Ni2AsBr (P-6m2): finding the pressure that gives the wanted volume per atom

For Ni2AsBr (P-6m2), at which pressure does the volume per atom come to 15.80 Å³ within 0.09 Å³? This is settled by PBEsol calculations in VASP. Worth bearing in mind that runs are limited to 0, 5, 10 and 15 GPa.

First run at 5 GPa: 14.98 Å³.
0 GPa was chosen next because pressure lowers the volume per atom and the last value was too low. It comes out at 15.74 Å³.
Inside the tolerance, so no further runs are needed. Two runs in all.